Which of 14 crystals that contain platinum has a transverse speed of sound of 1.85 km/s, within 0.05 km/s? To answer this, the transverse speed of sound was calculated one candidate at a time using PET-OMat-S in UPET.

The table below gives the volume per atom for each candidate, taken from earlier calculations.

| candidate | structure | volume per atom (Å³) |
|---|---|---|
| Pt2SiGe | P2_1/m | 16.1 |
| TiAl2Pt | Heusler | 15.2 |
| Ni2PtRu2Si10 | R3m | 14.7 |
| Ni2Pt6Si3Ge | Pm | 14.6 |
| Al6NiPtRh4 | P4/mmm | 13.5 |
| Al4NiPt2Ru | Pmmm | 13.7 |
| PdPtSi4 | R-3m | 15.5 |
| Pt4Bi3Sb5 | R3 | 24.6 |
| InCuAgPt | Pmmm | 16.5 |
| PtIrWMo | Pmmm | 15.2 |
| Mn4Fe3CoPt4 | Pmm2 | 13.3 |
| Ta2PtO6 | P4_2/mnm | 12.5 |
| BaPtBi | P2_13 | 33.2 |
| Pt2SiGe | P4mm | 15.8 |

Previous results for crystals that contain platinum reveal a tendency for a larger volume per atom to accompany a lower transverse speed of sound, and the candidates were chosen with this in mind.

I started with PtIrWMo, and its transverse speed of sound comes out as 2.93 km/s.

The result is too high, which points to a larger volume per atom. The next candidate is therefore Pt4Bi3Sb5, with a volume per atom of 24.6 Å³, and it gives 1.84 km/s.

Since this result lies within the tolerance, this crystal is the one being looked for, and the search was complete after two runs.